For 12 crystals of three elements, the formation energy is calculated successively with r2SCAN in VASP until one is found with a value of −2.5825 eV/atom, within 0.1000 eV/atom. Earlier calculations provide the mean nearest-neighbour distance of each candidate, as listed in the following table.

```
candidate  structure  mean nearest-neighbour distance (Å)
Hf2Si3Ge          C2                               2.6444
K2HgO2        I4/mmm                               2.2498
LaInO3          Pnma                               2.2114
CdCO3           Pnma                               1.4928
AlIn2Sb3        Imm2                               2.7291
V4GeSn3           Cm                               2.5638
LiIO4         I4_1/a                               1.8372
Ga2SbAs        P-4m2                               2.5295
Hf2CS       P6_3/mmc                               2.3769
Ca6GeO8        Fm-3m                               2.1766
Si3GeO8           P2                               1.7702
GaInN2          P3m1                               1.9977
```

In crystals of three elements, a larger mean nearest-neighbour distance has usually been associated with a higher formation energy. This observation, limited to crystals of three elements, guides the order in which candidates are examined.

Starting with Ga2SbAs, the calculated formation energy amounts to −0.3083 eV/atom.

Because this value is above the target, the next calculation concerns Si3GeO8, whose mean nearest-neighbour distance is smaller, at 1.7702 Å. It returns −2.5883 eV/atom.

This crystal thus satisfies the condition of the search, which ends here.